To identify, among 11 crystals of space group R-3m that contain nitrogen, a crystal with an effective hole mass of 0.459 mₑ to within 0.010 mₑ, LDA calculations in CP2K are carried out for one candidate after another.

Earlier calculations give the band gap of each candidate, as listed in the table below.

```
candidate   band gap (eV)
YScGa2N4             1.25
YAlN2                0.48
Si3Ge3N8             1.77
ZnSnN2               0.65
SiGe5N8              2.21
YSc2InN4             0.59
Sc2Al2GaN5           0.53
Y2Ga5N7              0.80
Y2Al5N7              0.32
YScAl2N4             0.37
MgCN2                3.69
```

Earlier results for crystals of space group R-3m that contain nitrogen show that those with a larger band gap mostly have a larger effective hole mass, and this guides the choice of candidate. The first candidate is Y2Ga5N7, whose effective hole mass comes out at 0.697 mₑ. As the result exceeds the target, the next candidate should have a smaller band gap. Y2Al5N7, with 0.32 eV, yields 0.444 mₑ. Joining the last two results by a straight line suggests a band gap near 0.35 eV. Among those left, YScAl2N4 (0.37 eV) is the nearest and gives 0.462 mₑ. This is the crystal that was looked for, and no further candidates need be examined.